Using LDA in Elk 10.4.9, we look for the strain along [110] under uniaxial stress at which the band gap of ZnTe (zinc blende) comes to 0.80 eV, with a tolerance of 0.01 eV. We first relax all structures with PBE and then carry out the calculations on them. Only the settings -4.5, -3, -1.5 and 0 % are open to us for calculations.

We begin with a run at 0 %, which gives 0.84 eV.

I start at one end of the range, and the result is too high. This leaves settings on one side only. With −1.5 %, the value becomes 0.80 eV. Since the value is within the tolerance, the search ends.